The aim is to find the strain along [110] under uniaxial stress at which the density of Ba2SnO4 (I4/mmm) comes to 6.591 g/cm³, within 0.006 g/cm³, using rigid-ion Morse calculations in LAMMPS 22 Jul 2025. Calculations can be carried out only at the following settings: -1, 0, +1 and +2 %.

At 0 %, the first run gives 6.631 g/cm³.

At this stage the value is too high. Given that stretching a crystal usually lowers its density, +1 % is the setting to try next, and it gives 6.594 g/cm³.

Here the result falls within the tolerance, which concludes the search.